This search looks for the strain along [0001] under uniaxial stress that gives Al4InP5 (R3m) a minimum direct gap of 1.917 eV, with a tolerance of 0.006 eV. All runs use PBE in VASP. Runs are available only at -3, -2, -1 and 0 %.

At 0 %, the first result is 1.949 eV.

With the extreme setting, the first result was too high. The search therefore continued on the one remaining side with -1 %, which gave 1.917 eV. The value is close enough to the target, so no further run is needed. The search took two runs.